We want the pressure that brings the minimum direct gap of SiGe (P3m1) to 0.90 eV, allowing 0.01 eV either way. Calculations with PBEsol in GPAW settle this. Calculations are only available at the following settings: 0, 1, 2 and 3 GPa.

Our first run is at 0 GPa and gives 0.77 eV. A first run at the outermost setting gave a value that was too low. The only way to go from there is toward the other end, so we tried 1 GPa next and got 0.81 eV. A straight line through the last two runs reaches the target at about 3.2 GPa. The nearest available setting is 3 GPa, which gives 0.90 eV. The run at 3 GPa gives 0.90 eV, which meets the target. The search took three runs.